## Locating the biaxial strain in the (001) plane at which Y6AlPbC2 (P4/mmm) attains a prescribed mean nearest-neighbour distance

We ask what biaxial strain in the (001) plane brings the mean nearest-neighbour distance of Y6AlPbC2 (P4/mmm) to 2.630 Å, allowing a deviation of 0.003 Å. The answer is sought through calculations with PET-OMat-S in UPET 0.3.1. Runs are possible at no settings other than -3, -2, -1 and 0 %, so the question can be answered only to within the spacing of this set.

Starting at 0 %, one obtains 2.647 Å. It is known that stretching a crystal usually moves its atoms apart. With the current value too high, this fixes the side on which the search must continue, and the run with -2 % returned 2.612 Å. Drawing a straight line through the last two points, one expects the target near -1.0 %. The run at -1 %, the nearest setting to this, yields 2.630 Å. This meets the target: at -1 % the result is 2.630 Å, after three runs in all.